# Locating a chosen electron affinity among films with (110) faces

The search concerns 10 films with (110) faces, and the goal is an electron affinity of 1.4 eV, within 0.1 eV. With PBE+D3(BJ) in VASP 6.6.1, the candidates are calculated one at a time. Geometries were taken from an earlier relaxation with PBE.

As a starting point, the band gap of each candidate is taken from earlier calculations and shown in the table.

| candidate | crystal structure | film | band gap (eV) |
|---|---|---|---|
| SnSeS(110) | Imma | 5.4 Å | 0.90 |
| CaO(110) | rock salt | 13.7 Å | 2.22 |
| CdS(110) | zinc blende | 16.5 Å | 1.37 |
| SnSiO4(110) | I4_1/amd | 4.6 Å | 1.74 |
| InAgSe2(110) | I-42d | 10.9 Å | 0.92 |
| SrCa2F6(110) | Immm | 13.0 Å | 6.48 |
| LaSO(110) | Cmce | 5.4 Å | 2.14 |
| KAg3Se2(110) | C2/m | 12.7 Å | 1.51 |
| InAs(110) | zinc blende | 13.1 Å | 0.49 |
| AlCuTe2(110) | I-42d | 8.6 Å | 0.99 |

In the search that follows, one guide is the trend seen earlier for films with (110) faces: where the band gap is larger, the electron affinity is mostly smaller.

For LaSO(110), the first candidate, the calculation gives 2.0 eV. This is too high, so a crystal with a larger band gap comes next: CaO(110), with 2.22 eV. It gives 1.4 eV. Since this falls within the tolerance, the search is complete and this crystal is the answer.